Calculations with MACE-MPA-0+D3(BJ) in MACE 0.3.16 are used to find at which share of Ga replaced by In the volume per atom of GaS (R-3m) comes to 22.21 Å³, within 0.30 Å³. Runs could be performed at 0, 25, 50, 75 and 100 % and at no other settings.

Starting at 50 %, the value obtained is 24.76 Å³.
A second run at 25 % is needed, because the value is too high and one run does not reveal which way to move. It gives 23.36 Å³.
A straight line through the last two runs reaches the target at about 4 %. The nearest available setting is 0 %, which gives 22.07 Å³.
That result is within the tolerance, and no further runs were needed.